## Finding the pressure that gives CsF (rock salt) a target band gap

Using GLLB-SC in GPAW, we seek the pressure for which the band gap of CsF (rock salt) comes to 9.96 eV, allowing a tolerance of 0.03 eV. Before these calculations, the structures had been relaxed with r2SCAN. Runs were possible at 0, 2, 4 and 6 GPa and at no other settings, which limits the question to these points.

The search opens with a run at 0 GPa, which gives 10.49 eV. With the first run at a limit of the range and its value too high, the search could move in one direction only. It turned next to 2 GPa, and the result was 10.48 eV. Since the last change was in the right direction but too small, we go further to 6 GPa and obtain 9.97 eV. The value is therefore acceptable, and the search concludes after three runs in total.

All of these runs are collected in the following table in the order in which they were carried out.

```
pressure (GPa)	band gap (eV)
0	10.49
2	10.48
6	9.97
```